Which of 9 crystals of space group P6_3/mmc has an elastic constant C11 of 87 GPa, within 8 GPa? We calculate the elastic constant C11 with PBE+D3(BJ) in GPAW, one candidate at a time.

The table below lists the volume per atom of every candidate, taken from earlier calculations.

```
candidate,volume per atom (Å³)
InS,26.13
WS2,17.40
InTe,35.00
GaS,21.76
InSe,29.23
MoS2,17.26
WSe2,19.80
GaSe,24.65
WO2,11.51
```

The choice follows a trend from earlier results for crystals of space group P6_3/mmc: those with a larger volume per atom mostly have a lower elastic constant C11.

For InSe, the first candidate, the calculated elastic constant C11 is 64 GPa.

The value falls short, so the search moves to a smaller volume per atom. InS, at 26.13 Å³, returns 75 GPa.

A linear estimate gives a volume per atom of about 22.75 Å³. GaS comes nearest among the remaining candidates, with 21.76 Å³, and its result is 110 GPa.

A straight line through the last two results puts the target at a volume per atom of about 24.63 Å³. Among the crystals left, GaSe comes nearest with 24.65 Å³, and it gives 92 GPa.

This crystal is therefore the one the search looks for.